## Finding the pressure that gives SrRuO3 (Cmcm) a desired lattice parameter a

Suppose we need the lattice parameter a of SrRuO3 (Cmcm) to be 3.119 Å, within 0.004 Å. Calculations with PET-OMAD-S in UPET tell us which pressure achieves this. Calculations are available only at the following settings: 0, 5, 10 and 20 GPa.

A first calculation at 0 GPa yields 3.206 Å. With the result too high, we can rely on a simple physical fact: pressure usually shortens the lattice parameters. The setting that this suggests next is 10 GPa, and it gives 3.157 Å.

The last two runs, joined by a straight line, suggest about 17.8 GPa. We therefore try 20 GPa, the nearest available setting, which gives 3.120 Å. The result lies within the tolerance of the target value, so no further runs are needed.

It is useful to see these runs side by side, so the table below repeats each of them in the order in which it was made.

```
pressure (GPa)  a (Å)
0               3.206
10              3.157
20              3.120
```